The aim was to find, among 14 aluminium-doped crystals that contain nitrogen, a crystal with a maximum gap near the Fermi level of 3.07 eV within 0.10 eV. Calculations used PBEsol in Quantum ESPRESSO 7.5, one candidate after another. For each candidate, the change in volume per atom is known from earlier calculations, as shown in the following table.

| candidate | crystal structure | defect | change in volume (%) |
|---|---|---|---|
| Sc2InN3 | Immm | Al-doped, cell of 30 atoms | −1.45 |
| Ga2InN3 | P6_3mc | Al-doped, cell of 36 atoms | −0.42 |
| Si3Ge3N8 | P-6 | Al-doped, cell of 28 atoms | 1.75 |
| ZnSiN2 | R3m | Al-doped, cell of 28 atoms | 0.39 |
| Sc4InN5 | I4/m | Al-doped, cell of 40 atoms | −1.67 |
| ScGaInN3 | P3m1 | Al-doped, cell of 24 atoms | −0.74 |
| Sr2ZnN2 | I4/mmm | Al-doped, cell of 25 atoms | 0.54 |
| Si2GeN4 | Cc | Al-doped, cell of 28 atoms | 1.50 |
| Sc3InN4 | C2/m | Al-doped, cell of 32 atoms | −2.16 |
| GaN | wurtzite | Al-doped, cell of 36 atoms | −0.40 |
| SiN2 | Pa-3 | Al-doped, cell of 24 atoms | 1.87 |
| Si2Ge3SnN8 | Imm2 | Al-doped, cell of 28 atoms | 1.14 |
| Ge3N4 | I-43d | Al-doped, cell of 28 atoms | 0.35 |
| Sc2GaN3 | P-3m1 | Al-doped, cell of 24 atoms | −0.75 |

For aluminium-doped crystals that contain nitrogen, earlier results show that the maximum gap near the Fermi level is mostly larger where the change in volume per atom is larger. The search made use of this.

Al-doped Ga2InN3 was calculated first. It gives 0.65 eV. To raise the result, we chose Al-doped Si3Ge3N8, whose change in volume per atom is larger (1.75 %). This gives 3.09 eV. The result lies within the tolerance. This crystal is the one sought for a target of 3.07 eV, found after two runs.